Selection from crystals that contain zinc by effective hole mass

The search covers 8 crystals that contain zinc, with a target effective hole mass of 0.36 mₑ and a tolerance of 0.01 mₑ. Calculations are made with TASK in VASP 6.6.1, one candidate at a time. Structures relaxed beforehand with HSE06 were used. The band gap of each candidate is known from earlier calculations and is listed below.

| candidate | structure | band gap (eV) |
|---|---|---|
| ZnTe | P6_422 | 1.53 |
| MgZnSe2 | R3m | 3.26 |
| ZnAlAsSe | R3m | 2.89 |
| ZnAl2SiAs4 | I-42m | 2.24 |
| ZnCdSi2As4 | I-4 | 1.96 |
| ZnAlNO | Pmc2_1 | 3.35 |
| ZnAlGaSiAs4 | I-4 | 2.21 |
| ZnGa2SiAs4 | I-42m | 1.70 |

The choice is guided by a trend seen in earlier results for crystals that contain zinc: the band gap and the effective hole mass mostly rise together. For ZnAlGaSiAs4, the first candidate, the effective hole mass comes out as 0.27 mₑ. This is too low, so a crystal with a larger band gap is taken next: ZnAl2SiAs4, with 2.24 eV. It gives 0.32 mₑ. The result is too low. ZnAlAsSe, whose band gap is larger at 2.89 eV, follows and gives 0.33 mₑ. Since the value is too low, MgZnSe2 is calculated next for its larger band gap of 3.26 eV. The result is 0.50 mₑ. The search is recorded as unsuccessful after four runs. The band gap of the wanted crystal should lie between 2.89 eV and 3.26 eV, as inferred from the results and the rule that guided the search. Among the untried candidates, none has a band gap in that range. Of the computed crystals, ZnAlAsSe came closest, at 0.33 mₑ.